### Setting the lattice parameter a of SrSnS3 (R3m) by varying the pressure

Calculations with PBE in GPAW 26.7.0 are used to find the pressure at which the lattice parameter a of SrSnS3 (R3m) equals 4.028 Å within 0.003 Å. Only the settings 0, 1, 2 and 3 GPa are available for calculation, and no values in between can be run.

Starting at 0 GPa, the result is 4.074 Å. It is known that pressure usually shortens the lattice parameters. Because the current value is too high, the next run used 1 GPa and obtained 4.051 Å. A straight line through the last two runs reaches the target at about 2.0 GPa. The nearest available setting, 2 GPa, gives 4.029 Å. That result is within the tolerance, and the search stops after three runs.

Each run mentioned above appears in the table below, listed in the order it was made.

```
pressure (GPa)  a (Å)
0               4.074
1               4.051
2               4.029
```